The task was to find which of 11 crystals that contain lead had a density of 11.23 g/cm³, within 0.10 g/cm³. The density was calculated with PET-OMAD-S in UPET for one candidate at a time. The table below gives the mean atomic mass of every candidate, which was known before the search.

\begin{tabular}{lrr}
\hline
candidate & structure & mean atomic mass (u) \\
\hline
GePb2Se3 & P-3m1 & 120.66 \\
Cd2PbSe3 & I-4m2 & 111.49 \\
Ca2Sn3Pb3 & P-4m2 & 132.24 \\
Si7Ge4PbC4 & P3m1 & 46.40 \\
SnPbTeSe & P2\_1/m & 133.12 \\
Pb6TeSe2S3 & C2/m & 135.41 \\
CdPb3Te2S2 & R-3m & 131.67 \\
Ba4Sn5PbO15 & P4/mmm & 63.60 \\
AlCu6Pb & Pmm2 & 76.93 \\
Pb3SeS2 & P-3m1 & 127.45 \\
CdAuPb8 & C222 & 196.70 \\
\hline
\end{tabular}

For crystals that contain lead, earlier results had shown that a higher mean atomic mass mostly went with a higher density. The next candidate was chosen with this in mind. The first calculation was for AlCu6Pb, and the result was 9.54 g/cm³. The value was too low. The next candidate therefore had a higher mean atomic mass: GePb2Se3, with 120.66 u, which gave 7.71 g/cm³. For GePb2Se3, the result went the wrong way, against the rule of thumb. The mean atomic mass was therefore not the whole story, and the search continued. Since the result was below the target, I moved to a higher mean atomic mass and took CdAuPb8 (196.70 u). This gave 11.18 g/cm³. Since this was close enough to 11.23 g/cm³, this crystal was the one looked for and the search ended after three runs.